# Setting the density of In2O3 (C2/m) by share of In replaced by Al

The aim is to find the share of In replaced by Al at which In2O3 (C2/m) has a density of 5.15 g/cm³ to within 0.20 g/cm³, using MACE-MPA-0 in MACE 0.3.16. Calculations can only be run at the following settings: 0, 25, 50, 75 and 100 %.

Starting at 100 %, we obtain 3.51 g/cm³. Starting from an extreme setting gave a value below the target. That leaves only the settings on one side, and 75 % comes next, at 4.45 g/cm³. Drawing a straight line through the last two results suggests about 56 %. The nearest setting we can use is 50 %, giving 5.17 g/cm³. This is close enough to 5.15 g/cm³, and the search ends after three runs.